**Candidates from crystals that contain nitrogen for a required density**

Aim: among 8 crystals that contain nitrogen, find one with a density of 5.63 g/cm³ (tolerance 0.20 g/cm³). Each candidate is calculated in turn with PBEsol, using VASP. Known mean atomic mass for all candidates:

| candidate | structure | mean atomic mass (u) |
|---|---|---|
| ZrTiRuN3 | P3m1 | 47.03 |
| AlMoN2 | P3m1 | 37.74 |
| Lu2InN3 | P-3m1 | 84.46 |
| AlInAsN | R3m | 57.68 |
| Sn2NCl | P-4m2 | 71.72 |
| Sc6AlGaN8 | C2 | 29.91 |
| TaW2Mo3N6 | P3m1 | 76.71 |
| PNO | Cc | 20.33 |

Guide for the search: among crystals that contain nitrogen, the mean atomic mass and the density have mostly risen together in earlier results, a higher mean atomic mass going with a higher density.

Run 1: AlInAsN, with a density of 5.19 g/cm³. That is below the target. Moved to a higher mean atomic mass with Sn2NCl, at 71.72 u. Result: 5.66 g/cm³. This crystal meets the target of 5.63 g/cm³. Search ended after two runs.